## Finding a target density among crystals of space group Cmmm that contain silicon

Which of 11 crystals of space group Cmmm that contain silicon has a density of 5.37 g/cm³, within 0.10 g/cm³? We calculate the density for one candidate at a time with vdW-DF-cx in SIESTA.

Below, each candidate appears with its known mean atomic mass.

```
candidate  mean atomic mass (u)
TiSiO4                     23.3
SnSiO4                     35.1
ZrSi                       59.7
ZrSiO4                     30.6
TiNbSi2                    49.2
SiGeO4                     27.5
TiTaSi2                    71.2
ZrTiSi2                    48.8
HfSiO4                     45.1
TiVSi2                     38.7
HfTiSi2                    70.6
```

The search draws on earlier results for crystals of space group Cmmm that contain silicon, which show that a higher mean atomic mass mostly comes with a higher density.

A calculation on TiVSi2 opens the search and returns 4.72 g/cm³. Since the value is too low, the next choice is ZrTiSi2, with a higher mean atomic mass of 48.8 u. The calculation returns 5.01 g/cm³. Joining the last two results by a straight line gives a mean atomic mass of roughly 61.3 u. We take ZrSi (59.7 u), the nearest candidate left, and obtain 5.57 g/cm³. To bring the result down toward the target, we choose a lower mean atomic mass: TiNbSi2 with 49.2 u, giving 5.39 g/cm³. This crystal is the one the search looks for, so the search ends here.